Matching a target change in volume per atom across point defects in crystals that contain tin

Which of 10 point defects in crystals that contain tin reaches a change in volume per atom of -2.656 %, within 0.200 %? We answer this with LDA in CP2K, calculating one candidate at a time. Earlier calculations give the distance to the site's neighbours of each candidate, listed below.

```
candidate   crystal structure                                            defect  mean distance to neighbours (Å)
NiSnSb2                   R3m                        Fe-doped, cell of 28 atoms                            2.435
SnPb2TeSe2               C2/m                        Sb-doped, cell of 30 atoms                            2.943
Ti2HgSn                  Pmmm                                          12.5% Bi                            2.978
Si3Ge4Sn                 Pmm2                         B-doped, cell of 32 atoms                            2.100
CdSnSe2                P4/mmm                        In-doped, cell of 32 atoms                            2.939
Sn3TeSe2                P-3m1                        Bi-doped, cell of 24 atoms                            3.057
Ge5Sn3                  P-43m                                           8.33% C                            2.062
Si3Ge2Sn                 P3m1                                          16.7% Pb                            2.561
SnSe                   I4/mmm  25% Al, +0.75% biaxial strain in the (001) plane                            2.778
TiSn2Se5S                P3m1                        Cl-doped, cell of 36 atoms                            2.734
```

In earlier results, point defects in crystals that contain tin whose distance to the site's neighbours is larger mostly show a change in volume per atom that is larger. The choice of candidates relies on this.

Cl-doped TiSn2Se5S comes first and gives a change in volume per atom of 0.127 %.

The result exceeds the target. We pick Fe-doped NiSnSb2, with a smaller distance to the site's neighbours of 2.435 Å, and obtain -1.586 %.

To bring the value down, the next candidate is B-doped Si3Ge4Sn, with a smaller distance to the site's neighbours of 2.100 Å. It gives -2.728 %.

With this result inside the tolerance, the search is complete.